## Target mean nearest-neighbour distance of BN (zinc blende): scan over strain along [001] under uniaxial stress

This search looked for the strain along [001] under uniaxial stress at which BN (zinc blende) had a mean nearest-neighbour distance of 1.5707 Å, within 0.0006 Å. All runs used PBEsol in Quantum ESPRESSO. Runs could be carried out only at 0, +1.2, +2.4 and +3.6 %.

We started at 0 %, which gave 1.5620 Å. Because stretching a crystal usually moves its atoms apart, a value that was too low pointed towards +1.2 %. The run at +1.2 % gave 1.5661 Å.

A linear estimate from the last two runs put the target at about +2.5 %, so we ran at +2.4 %, the closest setting available. It gave 1.5704 Å. The value fell within the tolerance around the target of 1.5707 Å, which ended the search.